Crystals of space group R3m that contain sulfur: locating a crystal with a prescribed Fermi velocity

From 10 crystals of space group R3m that contain sulfur, a crystal with a Fermi velocity of 2.8 ×10⁵ m/s, within 0.1 ×10⁵ m/s, was sought. Each candidate was calculated individually with LDA (VWN) in FLEUR MaX-R8.1. Structural relaxation had been carried out beforehand with PBE+D3(BJ), and those structures were used without change. The following table gives the mean atomic mass of each candidate, which was available beforehand.

| candidate | mean atomic mass (u) |
|---|---|
| SnSeS | 77 |
| ReTeS | 115 |
| NbTeS | 84 |
| AuSbSeS | 107 |
| NbS2 | 52 |
| NbSeS | 68 |
| TaS2 | 82 |
| ZrSeS | 67 |
| AuBiSeS | 129 |
| TiSeS | 53 |

Earlier results for crystals of space group R3m that contain sulfur showed that those with a higher mean atomic mass mostly had a higher Fermi velocity. This guided the choice of candidates.

A first calculation for AuSbSeS yielded a Fermi velocity of 4.1 ×10⁵ m/s. The result was too high, so a crystal with a lower mean atomic mass was chosen next: TaS2, with a mean atomic mass of 82 u. It gave 2.8 ×10⁵ m/s. This matched the target of 2.8 ×10⁵ m/s within the tolerance, so this crystal was the one being looked for.